**Search over strain along [11-20] under uniaxial stress for a specified density of Zr3Fe4Sb2 (P-62m)**

Target for this series: a density of 8.276 g/cm³ for Zr3Fe4Sb2 (P-62m), within 0.007 g/cm³, by adjusting the strain along [11-20] under uniaxial stress. Calculations are done with PBEsol in GPAW 26.7.0. It should be recorded that runs were possible at 0, +1.5, +3 and +4.5 % and at no other settings.

The first run, at 0 %, gave 8.377 g/cm³. The present result is too high, and because stretching a crystal usually lowers its density, the appropriate side of the range is clear. The next run, at +1.5 %, returned 8.329 g/cm³. A straight line through the last two runs reaches the target at about +3.2 %. The nearest available setting, +3 %, gave 8.276 g/cm³. The target is reached at +3 %, with 8.276 g/cm³, after three runs.